### Setting the share of S replaced by Se to reach a chosen maximum zone-centre vibration frequency in SiS2 (CdI2 type)

This section looks at the maximum zone-centre vibration frequency of SiS2 (CdI2 type). We look for the share of S replaced by Se where it equals 486 cm⁻¹, within 5 cm⁻¹. All runs use rVV10 in the unnamed code. Only the following settings are possible for the runs: 0, 25, 50, 87.5 and 100 %.

We begin with a run at 0 %. It gives 542 cm⁻¹. The search started at one end of the range, and the result was too high. That leaves only the settings on one side. I chose 50 % for the next run. The result was 489 cm⁻¹. So the target of 486 cm⁻¹ is met within the tolerance. It took two runs.